Screening silicon vacancies in crystals that contain nitrogen by defect formation energy

We search among 16 silicon vacancies in crystals that contain nitrogen for one with a defect formation energy of 7.94 eV within 0.30 eV, computing one candidate after the other with PBEsol in VASP. We start from the maximum shift of a host atom of the candidates, which earlier calculations provide and the following table shows.

```
candidate	crystal structure	defect	max. shift of a host atom (Å)
HfSi2Ge2SnN8	P1	Si vacancy (site 2 of 2), cell of 27 atoms	0.5
Si5SnN8	Pm	Si vacancy (site 2 of 5), cell of 27 atoms	1.5
Si3N4	P31c	Si vacancy (site 1 of 2), cell of 27 atoms	1.1
Si5CN8	I-4	Si vacancy (site 2 of 2), cell of 55 atoms	0.1
Si5GeN8	Cc	Si vacancy (site 4 of 5), cell of 27 atoms	0.3
Si4SeN4O	Cm	Si vacancy (4-fold site), cell of 29 atoms	0.4
SiGeN2O	P2_1	Si vacancy, cell of 29 atoms	0.4
SrSiN2	P2_1/c	Si vacancy, cell of 31 atoms	0.5
Ge2SiN4	P2_1/m	Si vacancy, cell of 27 atoms	0.2
LiSi2N3	Cmc2_1	Si vacancy, cell of 35 atoms	0.3
Zn2SiGeN4	Pc	Si vacancy, cell of 31 atoms	0.3
HfSi2N4	R3m	Si vacancy (3-fold site), cell of 27 atoms	1.2
Zr3Si3N8	R3	Si vacancy, cell of 27 atoms	1.0
Si2N2O	Cmc2_1	Si vacancy, cell of 29 atoms	0.2
Mg2SiSnN4	I-4	Si vacancy, cell of 39 atoms	0.4
Ga2CuSiN4	P-6m2	Si vacancy, cell of 31 atoms	0.8
```

Earlier results for silicon vacancies in crystals that contain nitrogen show that those with a larger maximum shift of a host atom mostly have a lower defect formation energy. We use this to guide the choice.

The first candidate is the Si vacancy in SiGeN2O, and its defect formation energy comes out as 13.12 eV. Since the value is too high, we choose the Si vacancy in HfSi2N4, with a larger maximum shift of a host atom of 1.2 Å, and obtain 5.55 eV. Since the value is too low, we choose the Si vacancy in Ga2CuSiN4, with a smaller maximum shift of a host atom of 0.8 Å, and obtain 7.98 eV. This meets the target 7.94 eV, so this crystal is the one we look for. The search ends after three runs.